The aim here is to find the share of S replaced by Se at which Bi2S3 (R-3m) has a lattice parameter c of 9.67 Å, within 0.02 Å. The calculations use PET-OMat-S+D3(BJ) in UPET 0.3.1. The available runs cover 0, 33.3, 66.7, 83.3 and 100 %, and nothing in between or beyond.

The search begins at 33.3 %, with a result of 9.59 Å.

This is too low. A single run can't tell us which way to move, so the next run is at 66.7 %, giving 9.68 Å. That result is within the tolerance, which ends the search.